**Finding the strain along [0001] under uniaxial stress that sets the Fermi velocity of CuSn (NiAs type)**

For CuSn (NiAs type) we seek the strain along [0001] under uniaxial stress that brings its Fermi velocity to 11.306 ×10⁵ m/s, allowing a tolerance of 0.020 ×10⁵ m/s. The calculations are run with PBEsol in SIESTA. We are restricted to the settings 0, +0.75, +1.5 and +2.25 %, since runs are possible at these and at no others.

Starting at 0 %, the result is 11.527 ×10⁵ m/s. The opening run, at an extreme setting, gave too high a value. That leaves settings on a single side. Next is +0.75 %, with a result of 11.418 ×10⁵ m/s.

From a linear estimate, about +1.52 % should hit the target. The closest available setting is +1.5 %, and its result is 11.315 ×10⁵ m/s. This meets the target of 11.306 ×10⁵ m/s within the tolerance, and the search ends after three runs.